This section asks what strain along [0001] under uniaxial stress brings the minimum direct gap of ZnSiN2 (P3m1) to 0.647 eV. A tolerance of 0.004 eV applies, and the calculations use PBEsol in VASP. No settings other than -1, 0, +1 and +2 % can be run.

The initial run is made at 0 % and gives 0.719 eV. This value is too high. One run does not show which way to move, so a second run is made at +2 %. It gives 0.648 eV. With this value the target is reached within the tolerance. The search is complete.